One candidate at a time, PBEsol calculations in Quantum ESPRESSO give the surface energy of 14 films that contain gallium, until one reaches 0.558 J/m² within 0.090 J/m². The table below collects the mean nearest-neighbour distance of all candidates, as obtained in earlier calculations.

```
candidate	crystal structure	film	mean nearest-neighbour distance (Å)
Ga3AsP2(11-20)	P3m1	7.8 Å	2.35
GaIn3P4(11-20)	R3m	4.1 Å	2.41
AlGaInP3(010)	Cm	7.9 Å	2.37
LiGaPb2O6(10-10)	P-31m	14.0 Å	1.98
Ta2GaC(11-20)	P6_3/mmc	6.2 Å	2.24
Al2GaN3(100)	Cmc2_1	9.4 Å	1.85
ScAlGaN3(110)	I4mm	4.3 Å	2.03
AlGa2AsP2(010)	Cm	7.8 Å	2.35
Al2Ga2GeO8(001)	C2/m	15.2 Å	1.83
Sc4GaN5(110)	C2/m	8.9 Å	2.04
AlGa4Sb5(11-20)	R3m	6.5 Å	2.65
GaInBi2(11-20)	P3m1	4.6 Å	2.75
GaRu3(100)	I4/mmm	3.7 Å	2.49
GaAl3N4(010)	Cm	7.8 Å	1.85
```

Among films that contain gallium, a larger mean nearest-neighbour distance mostly goes with a lower surface energy, according to earlier results. This guides the choice of candidates.

The search starts with AlGaInP3(010), which gives 0.822 J/m².

Since the value is above the target, a crystal with a larger mean nearest-neighbour distance is chosen next. This is GaRu3(100), at 2.49 Å, and it gives 2.418 J/m².

Contrary to the rule of thumb, GaRu3(100) lies further from the target, which shows that mean nearest-neighbour distance alone does not decide. The search goes on. Since the value is above the target, a crystal with a larger mean nearest-neighbour distance is chosen next. This is GaInBi2(11-20), at 2.75 Å, and it gives 0.283 J/m².

The linear estimate from the last two results is a mean nearest-neighbour distance of about 2.72 Å. The closest remaining candidate is AlGa4Sb5(11-20), with 2.65 Å. It gives 0.585 J/m².

With this value inside the tolerance, the crystal is the one sought, and the workflow finishes after four runs.